Sought is the thickness of a film with (001) faces at which PbF2 (Pnma) has an ionisation energy of 7.574 eV (within 0.010 eV). Calculations with HSE06@PBE in GPAW 26.7.0 are used for this. The calculations were done on structures that had previously been relaxed with PBE. The runs are restricted to 3.9, 7.8, 11.7 and 15.7 Å.

A starting run at 7.8 Å yields 7.699 eV. The value is too high. Since the direction is not yet known, 15.7 Å is tried next, and 7.572 eV is obtained. The result lies close enough to the target, and no further runs are needed. In total, two runs were made.